**Matching a required mean nearest-neighbour distance within a set of crystals that contain tin**

Calculations with rigid-ion Morse in LAMMPS are used to find which of 9 crystals that contain tin has a mean nearest-neighbour distance of 2.171 Å, within 0.010 Å. They are made for one candidate at a time. What we know in advance is the mean atomic mass of each candidate, shown in the table below.

\begin{tabular}{lr}
\hline
candidate & mean atomic mass (u) \\
\hline
ZnSnO3 (Amm2) & 46 \\
SrSnO3 (cubic perovskite) & 51 \\
BaSnO3 (cubic perovskite) & 61 \\
Mg2Zn2Ge3SnO12 (R3) & 35 \\
Zn2GeSnO6 (C2/m) & 42 \\
ZrTi2SnO8 (I-4) & 36 \\
CaMnSnO4 (Imma) & 40 \\
TiGeSn2O8 (P-1) & 40 \\
ZrSn3O8 (R-3) & 48 \\
\hline
\end{tabular}

Within crystals that contain tin, earlier results show a higher mean atomic mass mostly paired with a larger mean nearest-neighbour distance, and this is what guides the choice here.

First we calculate TiGeSn2O8, which gives 1.936 Å. The value falls short, so we pick SrSnO3, whose mean atomic mass is higher at 51 u. It yields 2.202 Å. A straight line through the last two points meets the target at a mean atomic mass of about 50 u. The nearest candidate left, ZrSn3O8 with 48 u, gives 2.077 Å. The search therefore finishes without finding the crystal it was meant to find. From the values obtained and the rule behind the choice of candidates, one expects that crystal to have a mean atomic mass in the range from 48 u to 51 u. The candidates still untried all lie outside this range. The closest value seen so far is 2.202 Å, obtained for SrSnO3.